At what strain along [100] under uniaxial stress does the minimum direct gap of GaTlTeSe (Fmmm) reach 0.501 eV, within 0.005 eV? Calculations with PBE in VASP are used to answer this. Results can be obtained at -2, -1, 0, +1 and +2 % and at no other setting.

The search begins at −1 %, which gives 0.453 eV. Since the result is too low and its trend with the setting is not yet known, a further run follows at +1 %, with 0.500 eV. This falls within the tolerance of the target, so the search ends.